For GaN (zinc blende), we look for the strain along [110] under uniaxial stress at which the density comes to 6.155 g/cm³, within 0.005 g/cm³. Each run is a calculation with PBEsol in ABINIT 10.8.3. Calculations are available only at the following settings: -1.6, -0.8, 0, +0.8 and +1.6 %.

At 0 %, the first calculation gives 6.104 g/cm³.

The value so far is too low. Since stretching a crystal usually lowers its density, the next setting should lie on the side this indicates, so we try -0.8 %. It gives 6.128 g/cm³.

From a straight line through the two most recent results, the target lies at about -1.70 %. So the next run is at -1.6 %, the nearest available setting. It gives 6.154 g/cm³.

The search therefore ends after three runs, since the result is within the tolerance.